A search among crystals that contain barium for a chosen maximum zone-centre phonon frequency without LO shift

Which of 12 crystals that contain barium has a maximum zone-centre phonon frequency without LO shift of 354.03 cm⁻¹, within 30.00 cm⁻¹? To find out, I calculated the maximum zone-centre phonon frequency without LO shift of the candidates one at a time with PET-OMAD-S in UPET 0.3.1. Each candidate's mean atomic mass, known in advance, is given below:

```
candidate,mean atomic mass (u)
BaSrPd4As4 (C2/m),95
Ba2ScVN4 (P4mm),53
Ba2AuSbS4 (Pmmm),90
Ba2HfTiO6 (Fm-3m),60
BaZn (CsCl type),101
BaAuSb (P6_3/mmc),152
BaZnGaPt (R3m),117
Ba2CuClO2 (R-3m),68
BaZrO3 (cubic perovskite),55
Ba2ZrTiO6 (Fm-3m),51
Ba3Lu2S6 (I4/mmm),87
BaGaGeH (P3m1),70
```

Among crystals that contain barium, a higher mean atomic mass has mostly gone together with a lower maximum zone-centre phonon frequency without LO shift in earlier results, and this guided the search.

For Ba2CuClO2, the first candidate, the result was 641.41 cm⁻¹.

The result being too high, the next candidate was BaSrPd4As4, which has a higher mean atomic mass (95 u). It gave 198.20 cm⁻¹.

Joining the last two results by a straight line suggests a mean atomic mass of about 86 u. I took Ba3Lu2S6 (87 u), the nearest of those left, and obtained 349.32 cm⁻¹.

This is the crystal I was looking for, so the search ends here.